**Adjusting the pressure until AlGaCu2O4 (P2/m) has the wanted band gap**

The task is to find the pressure at which AlGaCu2O4 (P2/m) has a band gap of 1.44 eV, within 0.01 eV. I use PBE calculations in Quantum ESPRESSO for it. The available runs cover 0, 2.5, 5, 7.5 and 10 GPa, with nothing in between.

I start at 0 GPa and get 1.27 eV. A value below the target came from the very first run, which used an extreme setting. Only the settings on the opposite side are left, and 2.5 GPa is tried next, giving 1.33 eV.

Drawing a straight line through the last two results, I expect the target near 7.1 GPa. I run the nearest available setting, 7.5 GPa, and get 1.45 eV. It falls within the tolerance, which ends the search after three runs.